Which of 13 crystals that contain fluorine has a formation energy of -2.48 eV/atom, within 0.04 eV/atom? Candidates are calculated one at a time, using SevenNet-l3i5 in SevenNet. Below, each candidate appears with its known mean atomic mass.

```
candidate              mean atomic mass (u)
In2PF (P4/nmm)                        69.90
CaZnF4 (Cmmm)                         30.24
InSbF6 (R-3)                          43.82
Li4CuF5 (I4/mmm)                      18.63
KBiF4 (Cmmm)                          54.01
Nb4TlO5F (P4/mmm)                     61.36
CsRbGeF6 (F-43m)                      45.00
KSrCO3F (P-6m2)                       29.39
ZnCd3F8 (Cmmm)                        46.22
Sr2Ti2Sb2OF2 (I4/mmm)                 63.17
AgSiF6 (P-1)                          31.24
SrZnAsF (P4/nmm)                      61.73
Cs4AgF5 (C2/m)                        73.45
```

For crystals that contain fluorine, mean atomic mass and formation energy tend to rise together. Earlier results show a higher mean atomic mass mostly paired with a higher formation energy. This steers the choice.

First up: SrZnAsF, with a calculated formation energy of -1.92 eV/atom.

Too high. InSbF6, with a lower mean atomic mass of 43.82 u, comes next. It yields -2.30 eV/atom.

The linear estimate calls for a mean atomic mass near 35.34 u. The closest remaining candidate is AgSiF6, with 31.24 u. The result is -2.40 eV/atom.

A straight line through the last two results puts the target at a mean atomic mass of about 21.18 u. Of the remaining candidates, Li4CuF5 comes nearest, at 18.63 u. It gives -2.52 eV/atom.

This is the crystal sought. The search ends after four runs.